Searching films that contain carbon for a given surface energy

Among 14 films that contain carbon, one with a surface energy of 1.48 J/m², within 0.08 J/m², is wanted. Calculations with SevenNet-0 in SevenNet treat one candidate at a time. Earlier calculations give the mean nearest-neighbour distance of every candidate. These values are collected in the following table.

```
candidate        crystal structure   film  mean nearest-neighbour distance (Å)
SiPbC2(11-20)                 P3m1  6.8 Å                                2.007
LuC2(100)                   I4/mmm  5.3 Å                                1.658
Zr4Hf2C3N3(100)               C2/m  4.9 Å                                2.228
ZrHfCN(010)                 P2_1/m  8.1 Å                                2.201
Nb2CO(11-20)                 P-6m2  6.0 Å                                2.128
Ti2NbCN2(001)                 Immm  9.1 Å                                2.087
Hf2CN4(11-20)                P-3m1  8.8 Å                                1.698
ZrHf2CN2(010)                 Imm2  4.5 Å                                2.173
Sc3CoC4(100)                  Immm  3.4 Å                                1.793
HfTiC(11-20)                   R3m  6.3 Å                                2.059
Ti6CN5(001)                   Cmmm  6.4 Å                                2.092
NbVC(010)                   P2_1/m  6.0 Å                                2.027
NbMoCN(11-20)                 P3m1  5.9 Å                                2.092
GeC5(11-20)                   P3m1  4.1 Å                                1.534
```

In earlier results for films that contain carbon, the mean nearest-neighbour distance and the surface energy mostly rise together, so a larger mean nearest-neighbour distance points to a higher surface energy. This rule informs the choice. A first calculation for NbMoCN(11-20) gives a surface energy of 1.64 J/m². This is too high, so a crystal with a smaller mean nearest-neighbour distance comes next. It is HfTiC(11-20), with a mean nearest-neighbour distance of 2.059 Å, and it gives 2.28 J/m². With HfTiC(11-20), the search moves away from the target. The mean nearest-neighbour distance clearly does not account for everything. We proceed nonetheless. Since the value is too high, the next candidate should have a smaller mean nearest-neighbour distance. For Sc3CoC4(100) (1.793 Å), the result is 1.53 J/m². With this result the target is met within the tolerance. This crystal is the answer, and the search took three runs.